The task is to find the biaxial strain in the (0001) plane at which the mean nearest-neighbour distance of Ta6C2N (P312) reaches 2.183 Å, to within 0.001 Å. Calculations with PBE in the unnamed code are used to answer it. Calculations can only be run at the following settings: -1.5, -0.75, 0, +0.75 and +1.5 %.

The first run, at 0 %, gives 2.176 Å. The result stands too low, and stretching a crystal usually moves its atoms apart. On that basis +1.5 % is chosen next and gives 2.190 Å.

A straight line through the last two runs reaches the target at about +0.75 %. The nearest available setting is +0.75 %, which gives 2.183 Å. That lies within tolerance, and no further runs are needed.

For reference, all runs are tabulated below in chronological order.

```json
[
  {"strain (%)": 0, "mean nearest-neighbour distance (Å)": 2.176},
  {"strain (%)": 1.5, "mean nearest-neighbour distance (Å)": 2.190},
  {"strain (%)": 0.75, "mean nearest-neighbour distance (Å)": 2.183}
]
```